We next determine the biaxial strain in the (001) plane that gives WMoSi4 (C2/m) a volume per atom of 13.3 Å³, within 0.1 Å³, through a series of PBEsol calculations in VASP 6.6.1. Runs are available at -4.5, -3, -1.5 and 0 % and at no other settings.

The first run, at −1.5 %, gives 13.0 Å³. The value so far is too low. Since stretching a crystal usually gives it more volume, the next run moved to 0 %, which gave 13.3 Å³. This meets the target of 13.3 Å³ within the tolerance, which concludes the search.